Worked example: which of the films with (010) faces has the wanted work function

Problem: which of 12 films with (010) faces has a work function of 4.36 eV, within 0.05 eV? We calculate the work function one candidate at a time, with PBE in GPAW. Before starting, we collect the mean nearest-neighbour distance of each candidate. These results come from earlier calculations and appear in the table below.

```
candidate        crystal structure                     film  mean nearest-neighbour distance (Å)
LaTiSi2(010)                Pmc2_1                   18.9 Å                                2.618
NbMnB2(010)                   Amm2                    9.6 Å                                2.004
NiGe(010)                     Pmmn                    5.0 Å                                2.377
PdRuGe2(010)                Pmn2_1                    5.8 Å                                2.494
NiPtSiGe(010)               Pmc2_1                   18.0 Å                                2.365
TiVO4(010)                    Cmmm                   13.2 Å                                1.879
W3MoSi8(010)                  Cmmm                    7.9 Å                                2.554
ZnGa8Pt(010)                  C222                    5.8 Å                                2.602
Ti2TaSi3(010)                    –  13 Å, Ta at the surface                                2.634
Ga(010)                       Cmce                    7.8 Å                                2.679
LaCeAl2Si2(010)               Imm2                    8.5 Å                                2.677
NbMn(010)                     Cmmm                   11.3 Å                                2.573
```

Among films with (010) faces, a larger mean nearest-neighbour distance mostly goes with a smaller work function. This is known from earlier results. It helps us choose the next candidate.

Step 1: calculate Ga(010). The result is 4.27 eV.

We are below the target. We therefore move to a smaller mean nearest-neighbour distance. The candidate Ti2TaSi3(010) has 2.634 Å and gives 3.89 eV.

The rule of thumb fails for Ti2TaSi3(010). Its result lies further from the target. The mean nearest-neighbour distance is only a rough guide, and we continue. We are below the target. We therefore move to a smaller mean nearest-neighbour distance. The candidate PdRuGe2(010) has 2.494 Å and gives 4.76 eV.

A straight line through the last two results puts the target at a mean nearest-neighbour distance of about 2.558 Å. Of the remaining crystals, W3MoSi8(010) comes nearest, with 2.554 Å. It gives 4.46 eV.

From the last two points, a straight line predicts a mean nearest-neighbour distance of roughly 2.574 Å. The nearest remaining crystal is NbMn(010), with 2.573 Å. It yields 4.40 eV.

The result agrees with the target 4.36 eV within the tolerance. The search ends with this crystal after five runs.